Matching the effective hole mass to a target across crystals that contain aluminium

Among 11 crystals that contain aluminium, which reaches an effective hole mass of 1.30 mₑ to within 0.04 mₑ? GPAW calculations with PBEsol, one candidate at a time, will tell. The candidates and their band gaps, as obtained in earlier calculations:

```
candidate,structure,band gap (eV)
Al2AsP,F-43m,1.29
ScZn2Al3O8,R-3m,3.55
Al2Cu2SeS3,C2,1.47
Al2InAsP2,I-4m2,1.41
Al2SbAs,C222,1.05
AlIn3P4,Cm,1.07
AlIn4P5,Cm,0.98
Ga3AlAs4,I-42m,0.75
Zn2AlCuS4,I-42m,1.69
YAl2N3,Cmc2_1,2.21
Al4AsP3,Pm,1.32
```

In earlier results for crystals that contain aluminium, band gaps and effective hole masses mostly rise together: a larger band gap, a larger effective hole mass. The selection follows this trend.

The calculation for Al2Cu2SeS3, the first candidate, yields 0.54 mₑ. The value falls short of the target, so the next candidate has a larger band gap. ScZn2Al3O8, at 3.55 eV, gives 1.32 mₑ. After two runs, ScZn2Al3O8 gives 1.32 mₑ, which meets the target.